This section determines the biaxial strain in the (0001) plane at which the in-plane stress of Zn4CdS5 (P3m1) equals 2.4 GPa to within 0.2 GPa, using SevenNet-l3i5+D3(BJ) calculations in SevenNet 0.13.0. Only the settings -2, -1, +1 and +2 % are accessible to the calculations.

The search begins at −2 %, where the value is −2.6 GPa. The current value is too low. It is known that more stretching needs more tensile stress. The search therefore moves to +1 %, which yields 1.2 GPa. A straight line through the last two runs reaches the target at about +1.9 %. The nearest available setting, +2 %, gives 2.3 GPa. With 2.3 GPa at +2 %, the target of 2.4 GPa is met, after three runs.